**Search over strain along [001] under uniaxial stress for a target Fermi velocity of NiSi2 (fluorite)**

The question addressed is at which strain along [001] under uniaxial stress the Fermi velocity of NiSi2 (fluorite) reaches 6.569 ×10⁵ m/s, within 0.004 ×10⁵ m/s. This is answered by r2SCAN calculations in the unnamed code. The choice of setting is confined to -2.25, -1.5, -0.75 and 0 %, as runs cannot be performed anywhere else.

A first run was made at -0.75 %, giving 6.626 ×10⁵ m/s. As the value is too high and the direction could not yet be judged, a second run was carried out at -2.25 %. A value of 6.570 ×10⁵ m/s was obtained. This agrees with the target of 6.569 ×10⁵ m/s within the tolerance. The search is therefore completed, after two runs.